**Tuning the strain normal to the plane of IrO2 (rutile) by biaxial strain in the (001) plane**

The question is at which biaxial strain in the (001) plane the strain normal to the plane of IrO2 (rutile) reaches 0.856 %, within 0.200 %. Calculations with PBEsol in VASP 6.6.1 answer it. Only the settings -2.4, -1.2, +1.2 and +2.4 % are available for runs.

The first run, at +2.4 %, gives -1.611 %.

The value so far is too low. It is known that a crystal that is stretched in a plane usually gets thinner across it. The next setting is chosen on the side this points to. That setting is +1.2 %. It gives -0.797 %.

A linear estimate from the last two runs puts the target near -1.2 %. The run is made at -1.2 %, the closest setting. The result is 0.783 %.

The result matches the target of 0.856 % within the tolerance. The search stops after three runs.